At which biaxial strain in the (0001) plane does the band gap of AlBPN (R3m) come to 1.78 eV, within 0.02 eV? Calculations with HSE06@PBE, run in GPAW, are used to find out. These calculations start from structures that had already been relaxed with PBEsol. Calculations are available only at -1, 0, +1 and +2 %.

Starting at -1 %, the result is 1.39 eV. With the first result too low at an end of the range, only one side of the settings was left to try. Setting +1 % came next and yielded 1.68 eV.

A linear estimate from the last two runs puts the target at roughly +1.7 %. The closest setting available is +2 %, and it gives 1.79 eV. As this is within the tolerance around the target, the search ends.